This entry searches 10 films that contain vanadium for one with a density of states near the Fermi level of 1.0 states/eV per atom, within 0.1 states/eV per atom. Each candidate is calculated in turn with r2SCAN in the unnamed code.

Earlier calculations already give the mean nearest-neighbour distance for every candidate, as listed here.

```
candidate       crystal structure    film  mean nearest-neighbour distance (Å)
VMo4Si2Ge(101)             I4/mcm   6.5 Å                               2.5265
TiVSi2Ge2(110)               F222  10.3 Å                               2.5014
VGe2(11-20)                P6_222   4.0 Å                               2.4736
V3Cu2(001)                 I4/mmm   6.9 Å                               2.5503
V4W3(001)                  I4/mmm  10.6 Å                               2.5650
VW3(010)                     Cmmm   4.4 Å                               2.5738
TaNb3V2C6(100)               C2/m   9.2 Å                               2.0966
VRh8(110)                  I4/mmm  11.3 Å                               2.6024
TaVC2(10-10)                 R-3m   3.5 Å                               2.0230
VSi2(11-20)                P6_222   5.3 Å                               2.4460
```

Earlier results for films that contain vanadium show that those with a larger mean nearest-neighbour distance mostly have a higher density of states near the Fermi level, which helps guide the choice. Starting with VRh8(110), the calculation gives 1.3 states/eV per atom. Since the result is above the target, a crystal with a smaller mean nearest-neighbour distance comes next. VGe2(11-20), at 2.4736 Å, gives 0.6 states/eV per atom. The last two results, joined by a straight line, suggest a mean nearest-neighbour distance of about 2.5472 Å. Next is therefore V3Cu2(001), at 2.5503 Å, the nearest remaining candidate, giving 1.2 states/eV per atom. A straight line through the last two results puts the target at a mean nearest-neighbour distance of about 2.5247 Å. Of the candidates left, VMo4Si2Ge(101) comes nearest, at 2.5265 Å, and gives 0.7 states/eV per atom. After four runs, the search ends without a match. The results so far and the rule that guided the search point to a mean nearest-neighbour distance between 2.5265 Å and 2.5503 Å, but none of the untried candidates falls in that range. The closest result was that of V3Cu2(001), at 1.2 states/eV per atom.